### Searching crystals that contain phosphorus for a set estimated Vickers hardness

Of 14 crystals that contain phosphorus, we looked for one with an estimated Vickers hardness of 5.09 GPa to within 0.06 GPa, calculating the estimated Vickers hardness with PET-OMAD-S+D3(BJ) in UPET 0.3.1 for one candidate at a time.

Values of mean nearest-neighbour distance for all candidates were already available from earlier calculations:

```
candidate	mean nearest-neighbour distance (Å)
Ga4In4As7P (Pm)	2.46
GaP (zinc blende)	2.33
Ga5As4P (R3m)	2.39
In4As3P (Amm2)	2.57
Ga4As3P (Amm2)	2.38
AlGaIn2As2P2 (Fmm2)	2.42
Ga3SbAsP (Imm2)	2.43
Al8Sb6AsP (Amm2)	2.51
Al4SbAsP2 (Cm)	2.40
Al4As3P (Amm2)	2.39
Ga4In4AsP7 (Pm)	2.39
Ga3In2P5 (R3m)	2.38
Ga6As5P (P3m1)	2.40
Ga4In4As3P5 (Amm2)	2.41
```

The choice was guided by earlier results for crystals that contain phosphorus: a larger mean nearest-neighbour distance mostly went with a lower estimated Vickers hardness. The first candidate was Ga4In4AsP7, with an estimated Vickers hardness of 5.36 GPa. Since the result was too high, we chose Ga4In4As3P5, with a larger mean nearest-neighbour distance of 2.41 Å. It gave 5.05 GPa. That matched the target of 5.09 GPa, so the search stopped after two runs.